Which of these 13 crystals that contain manganese has a volume per atom of 11.52 Å³, within 0.30 Å³? To find out, I calculate the volume per atom for one candidate at a time with PBEsol in SIESTA. The table below gives the known mean atomic mass of each candidate.

```
candidate                  mean atomic mass (u)
MnCoSn4 (I422)                            98.12
MgMnO2 (R-3m)                             27.81
Mn3SnC (Pm-3m)                            59.11
SrMnO3 (P6_3/mmc)                         38.11
MnGa4 (Im-3m)                             66.77
Na2Mn2AsP (P4mm)                          43.63
MnPt (CsCl type)                         125.01
MnFe2Ni9 (P-3m1)                          57.91
MgMnO3 (cubic perovskite)                 25.45
LiMnO2 (Pmmn)                             23.47
MnAu (C2/m)                              125.95
MnBiS2Cl (C2/m)                           72.70
MnAlCu2 (Heusler)                         52.25
```

What helps here is that, for crystals that contain manganese, earlier results show a higher mean atomic mass mostly going with a larger volume per atom. I picked candidates on that basis.

The first candidate was MnBiS2Cl, with a volume per atom of 21.84 Å³. The value is too high, so the next choice was LiMnO2, whose mean atomic mass is lower at 23.47 u. It came out at 9.02 Å³. A straight line through the last two results puts the target at a mean atomic mass of about 33.07 u. Of the candidates left, SrMnO3 comes nearest, at 38.11 u, and it gave 11.57 Å³. Since that is close enough to 11.52 Å³, this crystal is the one the search was meant to find, and the search ends after three runs.